We look for the pressure at which Nb (bcc) has a lattice parameter a of 3.27 Å (to within 0.01 Å), using PBE in GPAW 26.7.0. Runs can be performed at 0, 5, 10 and 15 GPa, but not at any intermediate setting.

A first run at 0 GPa gives 3.31 Å.

Given that pressure usually shortens the lattice parameters, we step from a result that is too high to 5 GPa. There we find 3.28 Å. That result meets the target of 3.27 Å within the tolerance, and we stop after two runs.